This search looks among 10 crystals of space group Pmm2 for a band gap of 1.85 eV within 0.07 eV. Candidates are taken one by one, and each is calculated with PBE in CP2K. All calculations start from structures previously relaxed with rVV10. The table gives the known mean atomic mass of every candidate.

\begin{tabular}{lr}
\hline
candidate & mean atomic mass (u) \\
\hline
TiReMo2Te8 & 120.6 \\
TaFePb2O6 & 74.7 \\
LaTaPb2O6 & 83.0 \\
Sr2TaBiO6 & 66.1 \\
TiPtMo2Te8 & 121.3 \\
TiNbMo2Te8 & 112.8 \\
Ba2TaBiO6 & 76.1 \\
TiWMo2Te8 & 120.4 \\
ScTaPb2O6 & 73.6 \\
TaSn2BiO6 & 72.3 \\
\hline
\end{tabular}

For crystals of space group Pmm2, earlier results suggest that the band gap is mostly smaller where the mean atomic mass is higher. We use this as a guide.

1. Starting with ScTaPb2O6, we obtain 2.51 eV.
2. Since the result is above the target, the next candidate should have a higher mean atomic mass. We choose LaTaPb2O6 (83.0 u), which gives 1.83 eV.

This crystal meets the target within the tolerance, and no further candidates need to be checked.